### Selection by band gap among crystals of space group P3m1 that contain arsenic

GLLB-SC calculations in GPAW are used to identify, among 15 crystals of space group P3m1 that contain arsenic, a crystal whose band gap equals 1.03 eV within 0.08 eV. One candidate is calculated at a time. All calculations were carried out on structures previously relaxed with r2SCAN. For every candidate, the mean atomic mass is already available and is listed below.

\begin{tabular}{lr}
\hline
candidate & mean atomic mass (u) \\
\hline
AlGaInAs3 & 72.7 \\
SrMg2AsP & 48.4 \\
Al2AsP & 40.0 \\
CaMg2AsP & 38.9 \\
Ga3AlAs4 & 67.0 \\
In3AsP2 & 80.2 \\
AlGa2As3 & 65.2 \\
In2AsP & 83.9 \\
AlIn2As3 & 80.2 \\
AlInAsP & 61.9 \\
AlIn3AsP3 & 67.4 \\
B3AsP2 & 28.2 \\
AlInAs2 & 72.9 \\
Al2InAs3 & 65.6 \\
BaMg2AsP & 58.4 \\
\hline
\end{tabular}

Among crystals of space group P3m1 that contain arsenic, a smaller band gap has mostly been found together with a higher mean atomic mass in earlier work. The selection is guided accordingly. A value of 2.30 eV is obtained for BaMg2AsP, the first candidate. Since this result is too high, a crystal with a higher mean atomic mass is selected next: In2AsP, with 83.9 u, which gives 0.59 eV. Since this result is too low, a crystal with a lower mean atomic mass is selected next: AlGaInAs3, with 72.7 u, which gives 0.68 eV. The result lies below the target, and the next candidate is therefore Al2InAs3, whose mean atomic mass is lower at 65.6 u. A value of 1.74 eV is obtained. The result lies above the target, and the next candidate is therefore AlIn3AsP3, whose mean atomic mass is higher at 67.4 u. A value of 1.34 eV is obtained. The wanted crystal could not be located among the candidates examined. It is inferred from the results and the governing rule that its mean atomic mass lies between 67.4 u and 72.7 u, a range in which no untried candidate is found. Across the five runs performed, the closest value, 1.34 eV, was computed for AlIn3AsP3.